### Finding the share of B replaced by Al at which GaBP2 (R3m) reaches a set lattice parameter c

I want the share of B replaced by Al that brings the lattice parameter c of GaBP2 (R3m) to 18.86 Å, within 0.06 Å, and I find it through PET-OMAD-S calculations in UPET. The workflow only runs at a fixed set of settings, so I can choose among 0, 33.3, 66.7 and 100 % and no other values.

The first run, at 66.7 %, gives 18.28 Å. Since the result is too low and one point does not show the direction, I add a run at 33.3 %. It yields 17.87 Å. The last change made things worse, so I switch to 100 % on the opposite side. The result is 18.90 Å. The value is within the tolerance, which completes the search in three runs.